**Dependence of the mean nearest-neighbour distance of TiRu3O8 (Immm) on the biaxial strain in the (001) plane**

For TiRu3O8 (Immm), the biaxial strain in the (001) plane is varied until the calculated mean nearest-neighbour distance equals 1.981 Å within 0.001 Å. All runs use PET-OMat-S in UPET 0.3.1. Calculations are available only at the settings -0.8, 0, +0.8 and +1.6 %.

Starting at -0.8 %, the calculation produces 1.958 Å. At this stage the value was too low. It is known that stretching a crystal usually moves its atoms apart. The search therefore turned to 0 %, and the result was 1.967 Å. A straight line fitted to the previous two runs crosses the target at about +1.24 %. The next calculation uses the closest available setting, +1.6 %, and yields 1.981 Å. That result is within the tolerance, and the search is complete after three runs.